# Which of the crystals that contain tin reaches the wanted Young's modulus

We searched 13 crystals that contain tin for one with a Young's modulus of 119 GPa, to within 4 GPa. Candidates were calculated one after the other with PET-OMat-S in UPET. The following table lists the mean nearest-neighbour distance of each candidate, taken from earlier calculations.

| candidate | mean nearest-neighbour distance (Å) |
|---|---|
| Cu12Sn3Sb (Pmm2) | 2.624 |
| Ge5Sn2C (R3m) | 2.379 |
| In3Cu2Au2Sn (Pmm2) | 2.735 |
| Si8Sn3C (C222) | 2.268 |
| Mg6SnAs (Amm2) | 2.923 |
| SnO2 (fluorite) | 2.230 |
| Si8GeSn3 (P1) | 2.425 |
| Zr3TiAl3Sn (Pm) | 2.925 |
| Sn5TeSe2S2 (R-3m) | 2.999 |
| GeSn4Te5 (R-3m) | 3.149 |
| La2AuPt3Si3Sn (P1) | 2.615 |
| AgPdSn8 (C222) | 2.843 |
| HfMn6Ge2Sn4 (P6/mmm) | 2.621 |

In earlier results for crystals that contain tin, the mean nearest-neighbour distance and the Young's modulus mostly move in opposite directions, so that a larger mean nearest-neighbour distance goes with a lower Young's modulus. We use this to pick candidates.

The first candidate is GeSn4Te5, whose Young's modulus comes out as 55 GPa. This is below the target, so we turned to In3Cu2Au2Sn, whose mean nearest-neighbour distance of 2.735 Å is smaller. Its result is 58 GPa. The result falls short of the target, which points to a crystal with a smaller mean nearest-neighbour distance. For Si8Sn3C, with 2.268 Å, the value is 108 GPa. Too low a value calls for a smaller mean nearest-neighbour distance. The next candidate is SnO2, at 2.230 Å, and it gives 122 GPa. This crystal therefore meets the requirement, and no further candidates need to be calculated.